The band gap is to be 0.165 eV, within 0.040 eV, for one of 11 crystals that contain arsenic. Candidates are calculated singly with PBE+D3(BJ), using SIESTA. The geometries used here come from relaxations with PBEsol.

The candidates are listed below with their mean atomic mass, which is known beforehand.

```json
[
  {"candidate": "Ga4Sb2AsP", "structure": "R3m", "mean atomic mass (u)": 78.5},
  {"candidate": "AlIn2SbAs2", "structure": "Imm2", "mean atomic mass (u)": 88.0},
  {"candidate": "In2AsP", "structure": "Pmm2", "mean atomic mass (u)": 83.9},
  {"candidate": "GaIn7Sb2As6", "structure": "Pm", "mean atomic mass (u)": 97.9},
  {"candidate": "AlGaInAs3", "structure": "Fdd2", "mean atomic mass (u)": 72.7},
  {"candidate": "Al2SbAs", "structure": "R3m", "mean atomic mass (u)": 62.7},
  {"candidate": "Al3SbAsP", "structure": "Cm", "mean atomic mass (u)": 51.4},
  {"candidate": "Ga2AsP", "structure": "P3m1", "mean atomic mass (u)": 61.3},
  {"candidate": "Al2Ga3Sb2As3", "structure": "R3m", "mean atomic mass (u)": 73.1},
  {"candidate": "In2AsP", "structure": "I-42d", "mean atomic mass (u)": 83.9},
  {"candidate": "AlGaInAs3", "structure": "P1", "mean atomic mass (u)": 72.7}
]
```

For crystals that contain arsenic, earlier results show the band gap is mostly smaller where the mean atomic mass is higher. That points the way. The first candidate is Ga2AsP. Its band gap comes out at 1.023 eV. Too high. We therefore take AlIn2SbAs2, whose mean atomic mass is higher (88.0 u), and obtain 0.190 eV. This is the crystal we were looking for, so the search ends here.